Among 12 films that contain iron, a crystal with a net spin moment per atom of 1.78 μB ± 0.06 μB is sought. Candidates are calculated one after another using SIESTA 5.4.2 at the PBEsol level. The density of states near the Fermi level of each candidate is known from earlier calculations and is listed below.

\begin{tabular}{lrrr}
\hline
candidate & crystal structure & film & DOS within 0.2 eV of the Fermi level (states/eV per atom) \\
\hline
Fe2Co4Pd3(001) & – & 12 Å, Fe at the surface & 1.235 \\
RbFe2As2(101) & I4/mmm & 7.2 Å & 0.812 \\
Al4FeCo(001) & – & 13 Å, Fe at the surface & 0.758 \\
Fe3Ni2(110) & I4/mmm & 7.1 Å & 1.010 \\
MnFeNi(110) & I4mm & 5.2 Å & 1.100 \\
Fe2Co2NiPt(010) & Amm2 & 7.3 Å & 1.038 \\
FeCoB2(100) & Pmn2\_1 & 7.5 Å & 0.612 \\
FeNiPt(11-20) & P3m1 & 5.3 Å & 1.092 \\
FeCoPt(100) & Imm2 & 3.9 Å & 1.274 \\
Fe3NiB2(110) & Fmm2 & 3.6 Å & 0.725 \\
FeNiF4(010) & Cmmm & 13.4 Å & 0.825 \\
Fe2CoAu(110) & Pmmm & 8.5 Å & 0.969 \\
\hline
\end{tabular}

Among films that contain iron, a higher density of states near the Fermi level has mostly been found together with a larger net spin moment per atom in earlier results, and the search is guided accordingly.

A first calculation for Fe2Co4Pd3(001) gave a net spin moment per atom of 1.56 μB. As the last result is too low, FeCoPt(100), with a higher density of states near the Fermi level (1.274 states/eV per atom), was calculated next and gave 1.77 μB. With this result inside the tolerance, the search among the crystals was concluded after two runs.